We look for the biaxial strain in the (0001) plane that brings the volume per atom of LiNbO3 (R3c) to 11.2 Å³ within 0.1 Å³, calculating with RPBE in VASP. The possible settings for a run are limited to -1.5, -0.75, 0, +0.75 and +1.5 %, so the answer has to be found among these values.

We begin at 0 %, which yields 11.5 Å³.

So far the result is too high. It is known that stretching a crystal usually gives it more volume. The search therefore continues with -1.5 %, and the calculation returns 11.2 Å³.

With this the target of 11.2 Å³ is met within the tolerance, and the search is complete.